## Lattice parameter c of Zr2Ni (I4/mcm) as a function of pressure

Calculations with PET-OMAD-S in UPET 0.3.1 are used to find a suitable pressure for Zr2Ni (I4/mcm). The target is a lattice parameter c of 5.123 Å. The tolerance is 0.007 Å. Runs are possible only at the following settings: 0, 2, 4 and 6 GPa.

The search starts at 4 GPa. The result is 5.075 Å.

The value so far is too low. Since pressure usually shortens the lattice parameters, the next setting is taken from the side this points to. That setting is 0 GPa. It gives 5.143 Å.

Fitting a straight line to the last two runs gives an estimate of 1.2 GPa. The run is made at 2 GPa, the nearest available setting. The result is 5.106 Å.

The results for the neighbouring settings 0 GPa and 2 GPa enclose the target of 5.123 Å. Both lie outside the tolerance. The workflow reports 2 GPa as the closest, with 5.106 Å. A straight line through the two results crosses the target at about 1.1 GPa.